Finding the share of Mg replaced by Zn at which MgSe (rock salt) reaches a target density

Which share of Mg replaced by Zn gives MgSe (rock salt) a density of 4.64 g/cm³, within 0.10 g/cm³? Runs with PBE in VASP are carried out until this is settled. The setup permits calculations at 0, 25, 50, 75 and 100 %, and no other values can be chosen.

The run at 0 % serves as a starting point and gives 4.11 g/cm³. An extreme setting was tried first. Its result falls short of the target, which leaves settings on one side only. Next: 50 %, with 5.10 g/cm³. From the last two runs, a linear estimate gives about 27 %. The next run is made at 25 %, the setting closest to it, with the result 4.60 g/cm³. This agrees with the target of 4.64 g/cm³ within the tolerance, which concludes the search after three runs.